We search for the pressure that brings the volume per atom of SrS (rock salt) to 24.49 Å³. The tolerance is 0.10 Å³. All runs use PBEsol in Quantum ESPRESSO 7.5. The settings available for runs are 0, 2, 4, 6 and 8 GPa, and no others.

At 0 GPa, the first run yields 26.57 Å³.
The current value is too high. The next setting follows from physics, because pressure lowers the volume per atom. We choose 2 GPa. It yields 25.66 Å³.
By a linear estimate, the target lies at about 4.6 GPa. The next run is at 4 GPa, the nearest available setting. It yields 24.90 Å³.
A straight line through the two latest points suggests 5.1 GPa. Running at 6 GPa, as close as the settings allow, gives 24.23 Å³.
The search ends without a match. Settings 4 GPa and 6 GPa are neighbours, and 24.49 Å³ falls between their results. Neither lies within the tolerance. Closest is 6 GPa, which gives 24.23 Å³. Interpolating between the two results gives about 5.2 GPa.